Among 11 point defects in crystals that contain oxygen, a crystal is sought whose defect formation energy equals 1.5 eV, within 0.3 eV. Each candidate is calculated in turn with PET-OMAD-S+D3(BJ) in UPET 0.3.1.

Known from earlier calculations, the outward shift of the neighbours of the candidates is as follows.

```
candidate   crystal structure                                             defect  mean outward shift of neighbours (Å)
SiO2                       P1          O vacancy (site 4 of 8), cell of 23 atoms                                -0.217
PbTiO3                   P4mm                       Ti vacancy, cell of 29 atoms                                 0.214
AlGa2InO6                  R3                In-on-Al antisite, cell of 40 atoms                                 0.166
HfTiO4                P-42_1m                Ti-on-Hf antisite, cell of 24 atoms                                -0.080
Ba3In2SeO5             P4/mmm        Ba vacancy (12-fold site), cell of 32 atoms                                 0.153
Cu7AgO4                  P2/m         Cu vacancy (site 3 of 4), cell of 23 atoms                                -0.181
GeSnO4                   Cmmm                Ge-on-Sn antisite, cell of 24 atoms                                -0.103
ZrTi2Pb3O9                 Pm         Pb vacancy (6-fold site), cell of 29 atoms                                 0.211
Au2O3                    Fdd2          O vacancy (2-fold site), cell of 29 atoms                                -0.167
CaH2CClO3                C2/m                       Ca vacancy, cell of 31 atoms                                 0.044
ZrHf2TiO8                Pmm2  Zr-on-Hf antisite (site 1 of 2), cell of 24 atoms                                 0.013
```

Earlier results for point defects in crystals that contain oxygen show that those with a larger outward shift of the neighbours mostly have a higher defect formation energy, and this guides the choice.

Calculation begins with the Ge-on-Sn antisite in GeSnO4, which gives 0.1 eV. Too low a result leads to the Ti-on-Hf antisite in HfTiO4, a candidate with a larger outward shift of the neighbours (-0.080 Å). The calculation gives 1.5 eV. With this value inside the tolerance, the search is complete after two runs.